For CdHgPCl (Pmm2), we look for the biaxial strain in the (010) plane that brings the volume per atom to 30.8 Å³, within 0.1 Å³. The runs are done with PBE in VASP. Runs can only be done at -2.4, -1.2, 0, +1.2 and +2.4 %. Nothing in between is available.

At -1.2 %, the first calculation yields 28.9 Å³. So far the result is too low. It is known that stretching a crystal usually gives it more volume. This points to 0 % as the next setting, and it gives 29.5 Å³. The linear estimate from the last two runs puts the target near +2.6 %. We run at +2.4 %, the closest setting, and obtain 30.8 Å³. The target of 30.8 Å³ is met within the tolerance, and the search finishes after three runs.